## Finding the share of Mg replaced by Zn that gives MgO (rock salt) the wanted volume per atom

This page tracks a search: what share of Mg replaced by Zn brings the volume per atom of MgO (rock salt) to 9.51 Å³, to within 0.02 Å³? The calculations use r2SCAN in the unnamed plane-wave code. The workflow accepts only 0, 25, 50, 75 and 100 % as settings, so the answer has to come from this list.

At 25 %, the first calculation yields 9.41 Å³. Since the value is too low and one point gives no direction, we add a run at 50 %, which yields 9.52 Å³. This meets the target of 9.51 Å³ within the tolerance, which ends the search after two runs.